Which of 11 crystals of space group Pm-3m had a Young's modulus of 33.78 GPa, within 5.00 GPa? We calculated one candidate after another with PBEsol in VASP. The table below lists the mean nearest-neighbour distance of each candidate from earlier calculations.

```
candidate,mean nearest-neighbour distance (Å)
Y4PS3,2.747
Sc3TlB,2.509
BaSr3Cl8,3.017
NaAg3Cl4,2.734
Nb3InN4,2.228
Sr4Se3S,3.075
Hg3PbF8,2.426
Rb3AgCl4,3.143
Ti3NbC4,2.169
Ca3AuN,2.583
K3AgCl4,3.011
```

The choice was guided by earlier results for crystals of space group Pm-3m: a larger mean nearest-neighbour distance mostly went with a lower Young's modulus. We started with Hg3PbF8, which gave 45.27 GPa. Since the result was too high, we chose Sc3TlB, with a larger mean nearest-neighbour distance of 2.509 Å. It gave 139.87 GPa. The result for Sc3TlB moved away from the target, against the rule of thumb, so the mean nearest-neighbour distance was not all that counted. The search went on. To bring the value down, we picked Y4PS3, with a larger mean nearest-neighbour distance of 2.747 Å, and obtained 149.17 GPa. The step to Y4PS3 led away from the target, against expectation, so the mean nearest-neighbour distance did not tell the whole story. The search continued. Since the result was too high, we chose BaSr3Cl8, with a larger mean nearest-neighbour distance of 3.017 Å. It gave 37.53 GPa. The target of 33.78 GPa was met by BaSr3Cl8, which gave 37.53 GPa.